We searched for the strain along [001] under uniaxial stress at which LaC2 (I4/mmm) had a Fermi velocity of 7.415 ×10⁵ m/s, allowing a deviation of 0.010 ×10⁵ m/s. All runs used r2SCAN in VASP 6.6.1. We could only run calculations at -0.8, 0, +0.8 and +1.6 %, so we limited the search to these settings.

At 0 %, the first calculation gave 7.528 ×10⁵ m/s.

The result was too high. With only one point we could not know which way to go, so a second run at -0.8 % followed. It gave 7.615 ×10⁵ m/s.

A linear estimate from the last two runs put the target near +1.04 %. We used +0.8 %, the closest setting we could take, and obtained 7.445 ×10⁵ m/s.

We had moved the right way but not far enough. The next run, further on at +1.6 %, gave 7.375 ×10⁵ m/s.

The search ended without a setting that worked. The target of 7.415 ×10⁵ m/s lay between the results for +0.8 % and +1.6 %, which were neighbours among the available settings, but neither result was within the tolerance. The closer one was +0.8 %, with 7.445 ×10⁵ m/s. A straight line between the two results reached the target at about +1.14 %.